This part searches for a value of the thickness of a film with (001) faces that brings the ionisation energy of LiAlO2 (P4_12_12) to 8.026 eV. Results within 0.010 eV count as a match. The method is PBE0@PBE, and the program is GPAW. A relaxation with PBEsol was done first. The calculations here use the resulting structures. Results can be computed for 4.7, 7.8, 11 and 14.1 Å, but not for any other setting.

The first run, at 11 Å, gives 8.047 eV. The result is above the target. With only one run, the direction is not yet known. A second run at 4.7 Å gives 7.748 eV. The target lies between the results at 4.7 Å and 11 Å. So the next run is at 7.8 Å, between them. It gives 8.023 eV. The result matches 8.026 eV within the tolerance. So the search stops after three runs.